# Finding the pressure that gives BaCaW2O8 (I-4) a desired band gap

Suppose we need the band gap of BaCaW2O8 (I-4) to be 4.50 eV, within 0.01 eV. Calculations with r2SCAN in VASP 6.6.1 tell us which pressure achieves this. Calculations are available only at the following settings: 0, 5, 10 and 15 GPa.

A first calculation at 0 GPa yields 4.66 eV. Starting at the limit of the range, the first run gave too high a value. The remaining settings all lie on one side of it. Of these, 5 GPa comes next. Its run gives 4.60 eV. From a linear estimate based on the last two runs, the target should be reached near 13.3 GPa. The closest setting we can use is 15 GPa, and it yields 4.39 eV. Following a straight line through the previous two results leads to about 9.8 GPa, so the next run is at 10 GPa. It gives 4.50 eV. With that, the target is met within the tolerance, and the search ends.